Which of 13 crystals that contain aluminium has a minimum direct gap of 6.533 eV, to within 0.200 eV, is determined by calculating one candidate after another with r2SCAN+D3(BJ) in GPAW.

Earlier calculations provide the volume per atom of every candidate, as summarised in the table below.

| candidate | volume per atom (Å³) |
|---|---|
| AlHO2 (Cmc2_1) | 7.936 |
| InAlSb2 (P-4m2) | 31.488 |
| AlP (zinc blende) | 20.342 |
| AlN (rock salt) | 8.184 |
| Al2AsP (P3m1) | 21.462 |
| AlInSbAs (Pmm2) | 28.192 |
| AlB3As4 (Imm2) | 20.586 |
| Al2BAs2P (I-4m2) | 18.756 |
| ScAlSe3 (P3m1) | 24.359 |
| AlGa2P3 (I-4m2) | 20.321 |
| AlGaTlP3 (P3m1) | 22.342 |
| LiAlCd2Se4 (I-42m) | 25.508 |
| Al3As2P (Imm2) | 21.840 |

Among crystals that contain aluminium, earlier results indicate that the minimum direct gap is mostly smaller where the volume per atom is larger. This trend was used in selecting candidates.

A first calculation is performed for ScAlSe3 and yields a minimum direct gap of 1.862 eV. A crystal with a smaller volume per atom is required because the result lies below the target. AlN, with a volume per atom of 8.184 Å³, is calculated next and gives 6.636 eV. This is within the tolerance of the target, 6.533 eV, and this crystal is therefore identified as the one sought. The search ended after two runs.